Which of 9 films that contain arsenic has an electron affinity of 3.662 eV, within 0.030 eV? We calculate the electron affinity for one candidate at a time, with HSE06 in VASP. The atom positions and cell shapes come from an earlier relaxation with LDA. Past calculations have worked out the band gap for each of these crystals. The table below collects them.

| candidate | crystal structure | film | band gap (eV) |
|---|---|---|---|
| In3SbAsP(100) | Imm2 | 4.3 Å | 1.77 |
| AlGaSbAs(11-20) | P3m1 | 8.3 Å | 1.63 |
| GaAlAs2(11-20) | R3m | 10.0 Å | 1.36 |
| AlIn2As2P(010) | Cm | 8.3 Å | 1.94 |
| Al2BiAs(11-20) | R3m | 8.4 Å | 1.21 |
| Zn2Ge2BiAs3(110) | – | 8 Å, Bi at the surface | 0.62 |
| AlB3As2P2(11-20) | R3m | 8.5 Å | 1.11 |
| Zn2Ge2As3P(110) | – | 8 Å, P at the surface | 1.03 |
| GaInAsP(11-20) | R3m | 8.1 Å | 1.83 |

For films that contain arsenic, earlier results point one way. When the band gap is larger, the electron affinity is mostly smaller. That helps decide which candidate to try.

1. For GaAlAs2(11-20), the first candidate, the electron affinity is 4.198 eV.
2. To bring the value down, we need a larger band gap. AlIn2As2P(010) has 1.94 eV and gives 3.676 eV.

So the search has found its crystal. It took two runs.